At which pressure does the mean nearest-neighbour distance of Ta5NbRu6 (C2/m) reach 2.694 Å, within 0.001 Å? Calculations with PBEsol in VASP answer this. For this question the available settings are 0, 2, 4 and 6 GPa, and the answer must be drawn from among them.

A first calculation at 2 GPa yields 2.688 Å. It helps here to recall that pressure usually brings the atoms closer together. The value obtained so far is too low, so the next run uses 0 GPa, on the side this indicates, and yields 2.694 Å. That is within the tolerance, and the search stops here.